We want to find the pressure at which Ge2Sb2Te3SeS (Cm) has a density of 6.495 g/cm³, within 0.060 g/cm³. The runs are done with r2SCAN, using VASP. We should keep in mind that runs can only be made at the following settings: 0, 2, 4 and 8 GPa.

At 4 GPa, the starting point, the result is 6.085 g/cm³. The value so far is too low. Since pressure raises the density, the next setting should lie on the side this indicates, and so we take 8 GPa, which gives 6.513 g/cm³.

The result is close enough to the target of 6.495 g/cm³, and no further runs are needed. Between the runs, by interpolation, precisely 6.495 g/cm³ corresponds to about 7.83 GPa.